## The thickness of a film with (001) faces needed for a target density of states near the Fermi level in TiGe2 (Fddd)

The question for this entry: at which thickness of a film with (001) faces does the density of states near the Fermi level of TiGe2 (Fddd) reach 0.98 states/eV per atom, within 0.02 states/eV per atom? We answer it with r2SCAN calculations in GPAW. The setup allows runs at 6.5, 8.7, 10.9 and 13.1 Å and at nothing in between.

A first calculation at 8.7 Å yields 0.82 states/eV per atom. Too low, but one point says nothing about the direction. A second run at 13.1 Å gives 0.64 states/eV per atom. The value moved away from the target, so we switch sides and run at 6.5 Å. The result is 0.99 states/eV per atom. This is within the tolerance, and the search is complete after three runs.